Here it is shown how one of 12 crystals that contain gallium can be found with a minimum direct gap within 0.1 eV of 0.9 eV. Each calculation is made with rVV10 in Quantum ESPRESSO and covers a single candidate. Earlier calculations have provided the volume per atom of all candidates. They are collected in the following table.

<table>
<tr><th>candidate</th><th>volume per atom (Å³)</th></tr>
<tr><td>GaP (P6_3/mmc)</td><td>25.280</td></tr>
<tr><td>GaN (wurtzite)</td><td>11.926</td></tr>
<tr><td>GaN (Fmm2)</td><td>14.260</td></tr>
<tr><td>GaP (wurtzite)</td><td>20.985</td></tr>
<tr><td>AlGa2N3 (P3m1)</td><td>11.578</td></tr>
<tr><td>LiGaSi (half-Heusler)</td><td>17.415</td></tr>
<tr><td>GaN (P-6m2)</td><td>14.223</td></tr>
<tr><td>GaP (R-3m)</td><td>21.303</td></tr>
<tr><td>GaAsP2Te6 (R3)</td><td>31.143</td></tr>
<tr><td>AlGa2As3 (P3m1)</td><td>24.093</td></tr>
<tr><td>GaCuO2 (P6_3/mmc)</td><td>11.572</td></tr>
<tr><td>Al2GaInN4 (P-42m)</td><td>12.312</td></tr>
</table>

Earlier results for crystals that contain gallium show that those with a larger volume per atom mostly have a smaller minimum direct gap. This is used to guide the choice of the next candidate. The calculation is first made for AlGa2As3, giving 0.3 eV. A smaller volume per atom should bring the value up, so LiGaSi is chosen, with 17.415 Å³. Its result is 0.8 eV. The target, 0.9 eV, is met within the tolerance, so the search ends with this crystal after two runs.